## Adjusting biaxial strain in the (001) plane to reach a chosen density in LiFePO4 (Pnma)

Goal for LiFePO4 (Pnma): find the biaxial strain in the (001) plane that gives a density of 3.581 g/cm³, to within 0.008 g/cm³. Runs are done in UPET 0.3.1 at the PET-OMat-S level. The available settings are -3, -2, -1 and 0 %, and no others can be run.

Starting at 0 %, the calculation gives 3.477 g/cm³. So far the value is too low. Known from physics: stretching a crystal usually lowers its density. Next run uses -2 % and gives 3.578 g/cm³. Close enough to 3.581 g/cm³. Stopped after two runs.